Finding the pressure that gives TiSiC2 (P6_3mc) a set density

The pressure is sought at which the density of TiSiC2 (P6_3mc) comes to 3.660 g/cm³ (tolerance 0.010 g/cm³). Method: PBE in VASP 6.6.1. The calculations can be run at 0, 4, 8 and 12 GPa and at no other setting.

A first run at 0 GPa yields 3.511 g/cm³. So far the value is too low, and pressure raises the density. This points to 4 GPa, giving 3.588 g/cm³. The last two runs, joined by a straight line, point to about 7.7 GPa. At 8 GPa, the closest available, the result is 3.662 g/cm³. This is within the tolerance of the target, so the search ends.

The table below gathers these runs in sequence.

| pressure (GPa) | density (g/cm³) |
|---|---|
| 0 | 3.511 |
| 4 | 3.588 |
| 8 | 3.662 |